Which share of Al replaced by Ga brings the density of AlCdSbTe (R3m) to 5.1 g/cm³? We accept results within 0.1 g/cm³. Each run is done with the unnamed plane-wave code at the PBEsol level. The list of possible settings is fixed: 0, 33.3, 66.7 and 100 %. Runs at other settings are not possible.

The search begins at 100 %, with a result of 5.7 g/cm³. Run one sat at the edge of the available settings. The value it gave was too high. So the search can only move one way from here. Next up is 33.3 %, which gives 5.3 g/cm³.

Right direction, too short a step. A run at 0 % gives 5.1 g/cm³. That is close enough to 5.1 g/cm³. We stop after three runs.